The aim is to find the biaxial strain in the (001) plane at which the minimum direct gap of Hf2SiGeO8 (I-4) reaches 4.511 eV, within 0.020 eV. Calculations with PBEsol in GPAW answer this. Calculations could be carried out at -0.8, 0, +0.8 and +1.6 % and at no other settings.

A first calculation at +1.6 % returns 4.373 eV. Since the first setting lies at one end of the range, a result that is too low leaves only one side open. The search moves to 0 %. This run gives 4.654 eV. The last two runs suggest, on a straight line, a setting of about +0.81 %. The closest available choice is +0.8 %, which gives 4.514 eV. This is close enough to the target value of 4.511 eV. The search therefore ends.

Each run mentioned so far appears in the table below. Rows follow the order in which the runs were made.

| strain (%) | minimum direct gap (eV) |
|---|---|
| 1.6 | 4.373 |
| 0 | 4.654 |
| 0.8 | 4.514 |